The question here is which of the 11 films that contain cadmium comes to a band gap of 2.67 eV, to within 0.08 eV. Calculations are done one candidate at a time, with PBE in VASP 6.6.1. The table below lists the mean nearest-neighbour distance of each candidate, taken from earlier calculations.

```
candidate	crystal structure	film	mean nearest-neighbour distance (Å)
MgCd3(0001)	P6_3/mmc	12.6 Å	3.149
Li2MgCd(110)	Heusler	7.1 Å	2.844
HfCdO3(001)	C2/m	7.1 Å	2.048
CdZnS2(11-20)	P3m1	8.0 Å	2.361
MgCd2O3(10-10)	P-3m1	11.2 Å	2.164
In3Cd2Te5(110)	–	11 Å, Cd at the surface	3.009
Zn3Cd2SeS4(11-20)	R3m	6.0 Å	2.377
CaCd2As2(11-20)	P-3m1	8.9 Å	2.770
CdAg2(010)	Immm	8.3 Å	2.938
Zn3CdHg2Se6(010)	Cm	12.7 Å	2.507
Cd3HgSe2S2(010)	Cm	8.6 Å	2.555
```

Earlier results for films that contain cadmium show that those with a larger mean nearest-neighbour distance mostly have a smaller band gap, and this guided the choice of candidates.

A first calculation for Zn3Cd2SeS4(11-20) returns 2.07 eV.

To bring the value up, a candidate with a smaller mean nearest-neighbour distance is needed. HfCdO3(001), whose mean nearest-neighbour distance is 2.048 Å, gives 2.68 eV.

The search ends with this crystal, whose result is within the tolerance.